The aim is to find, among 14 crystals that contain cadmium, one with a Debye temperature of 370.8 K (tolerance 9.0 K). Each candidate is calculated in turn with PBEsol in VASP 6.6.1.

The known mean atomic mass of each candidate:

```
candidate	mean atomic mass (u)
Zn3CdTe2Se2 (P3m1)	90
CdPtPb (half-Heusler)	172
ZnCdCu2O4 (P4/mmm)	46
CdCO3 (R-3c)	34
CdCu5 (P6/mmm)	72
Cd6SeS5 (P3m1)	76
ZnCdO2 (R3m)	52
MgCd2C3N6 (C2/m)	31
CdHg2S3 (I-4m2)	102
ZnCd2HgTe4 (P-4m2)	125
CdSe (rock salt)	96
MgZnCd2O4 (R3m)	47
Cd4TeSeS2 (Cm)	90
ZnCd3Se4 (Pm)	90
```

Earlier results show that, for crystals that contain cadmium, the Debye temperature is mostly lower when the mean atomic mass is higher. This guides which candidate comes next. Starting with Cd4TeSeS2, the Debye temperature comes out as 185.4 K. Since the value is too low, we pick MgCd2C3N6 with its lower mean atomic mass (31 u) and obtain 367.5 K. The target, 370.8 K, is met within tolerance, so the search ends with this crystal after two runs.